We searched for the shear strain between [010] and [001] that brought the mean nearest-neighbour distance of HfTi5W2C8 (C2/m) to 2.165 Å, within 0.001 Å, using PET-OMat-S calculations in UPET. Calculations were possible only at 0, +1.12, +2.25 and +3.38 %, so the search was restricted to these settings.

Starting at 0 %, the calculation returned 2.173 Å.
The opening run sat at one end of the range of settings, and its result was too high. That left settings on one side only, and the run at +1.12 % that followed gave 2.170 Å.
A linear estimate from the last two runs put the target at about +3.0 %, so we ran at +3.38 %, the closest setting available. It gave 2.158 Å.
Drawing a straight line through the last two results gave about +2.1 % for the target. The run at +2.25 %, the nearest possible setting, gave 2.165 Å.
The value fell within the tolerance around the target of 2.165 Å, which ended the search.